Calculations with RPBE, run in VASP, were set up to find the strain along [0001] under uniaxial stress at which the minimum direct gap of InAlSb2 (R3m) reached 0.43 eV, give or take 0.01 eV. The calculations started from structures that had already been relaxed with PBE. Only a fixed set of settings was available for the simulations: -3, -2, -1 and 0 %.

At 0 %, the starting point, the result was 0.29 eV. Since the first run, at one end of the settings, had landed too low, the remaining candidates all lay on one side of it. The calculation at −2 % followed and returned 0.43 eV. That was close enough to 0.43 eV, and the search ended after two runs.